## On the pressure needed for a given lattice parameter c in Sr2MgTeO6 (P4/mmm)

For Sr2MgTeO6 (P4/mmm), the aim is a lattice parameter c of 8.29 Å, within 0.01 Å, and the pressure needed for it is sought through calculations with SevenNet-0 in SevenNet. Runs could be performed at 0, 2, 4 and 6 GPa and at no other settings.

Starting at 4 GPa, the value obtained is 8.15 Å.

The value so far was too low. Since pressure usually shortens the lattice parameters, the next run moved to 0 GPa, which gave 8.29 Å.

The result falls within the tolerance, which concluded the search.